Task: among 13 crystals of space group P4_2nm that contain fluorine, find one with a lattice parameter a of 5.33 Å, within 0.01 Å. Each candidate is calculated in turn with PBE+U in VASP. Each candidate's mean atomic mass is known in advance. It is given below.

| candidate | mean atomic mass (u) |
|---|---|
| InNiCuF6 | 39.0 |
| NaFeRhF6 | 32.9 |
| LiVNiF6 | 25.6 |
| LiFeRhF6 | 31.1 |
| LiCoRhF6 | 31.4 |
| NaVMnF6 | 27.0 |
| VFeAgF6 | 36.5 |
| LiMnCrF6 | 25.3 |
| NaZnCoF6 | 29.0 |
| NaFeCoF6 | 28.0 |
| FeCuPdF6 | 37.8 |
| CoAgSbF6 | 44.7 |
| LiMnCuF6 | 26.6 |

The rule for crystals of space group P4_2nm that contain fluorine is simple. A higher mean atomic mass mostly comes with a larger lattice parameter a. So mean atomic mass guides the search. Start with NaVMnF6. The result is 4.96 Å. The value is too low. A higher mean atomic mass should help, so we try InNiCuF6 (39.0 u). It gives 4.93 Å. This is further from the target, not closer. So the mean atomic mass is not the only factor. We go on with the search after InNiCuF6. To bring the value up, a higher mean atomic mass was needed. CoAgSbF6, at 44.7 u, was calculated and returned 5.33 Å. This is the crystal we were looking for.